Among 10 crystals that contain tantalum, the aim is to find a crystal with a formation energy of -1.320 eV/atom, within 0.100 eV/atom. Each candidate is calculated in turn, using r2SCAN in VASP 6.6.1. Each candidate's mean nearest-neighbour distance has been calculated before, and the table below summarizes these results.

<table>
<tr><th>candidate</th><th>mean nearest-neighbour distance (Å)</th></tr>
<tr><td>TaVC2 (P4/mmm)</td><td>2.167</td></tr>
<tr><td>La2ScTaO7 (Cmmm)</td><td>2.138</td></tr>
<tr><td>TaTlPt (half-Heusler)</td><td>2.719</td></tr>
<tr><td>Ti2Ta2NbVSi12 (C2)</td><td>2.538</td></tr>
<tr><td>Lu2TaNbO8 (I-4m2)</td><td>1.909</td></tr>
<tr><td>TaWO4 (Cmmm)</td><td>1.993</td></tr>
<tr><td>KSrTaNbO6 (F-43m)</td><td>2.171</td></tr>
<tr><td>TiTaMo2Si4 (Pmm2)</td><td>2.554</td></tr>
<tr><td>CaTa2O6 (P-31m)</td><td>2.037</td></tr>
<tr><td>TaWMo2Si4Ge4 (Imm2)</td><td>2.647</td></tr>
</table>

Since, among crystals that contain tantalum, the formation energy has mostly been higher where the mean nearest-neighbour distance is larger, the workflow takes this into account when choosing the next candidate.

Beginning with TiTaMo2Si4, the workflow obtains a formation energy of -0.288 eV/atom. With the last result too high, KSrTaNbO6 is chosen next for its smaller mean nearest-neighbour distance of 2.171 Å. Its calculation gives -3.068 eV/atom. Since the result lies below the target, a crystal with a larger mean nearest-neighbour distance is taken next: Ti2Ta2NbVSi12, at 2.538 Å, which gives -0.489 eV/atom. No crystal found in the search reaches -1.320 eV/atom, and the workflow therefore closes after three runs. Following the rule used to choose candidates, and in light of the values already computed, the mean nearest-neighbour distance of the wanted crystal is expected to lie between 2.171 Å and 2.538 Å. None of the untried candidates does, so the search ends with Ti2Ta2NbVSi12's -0.489 eV/atom as the closest result.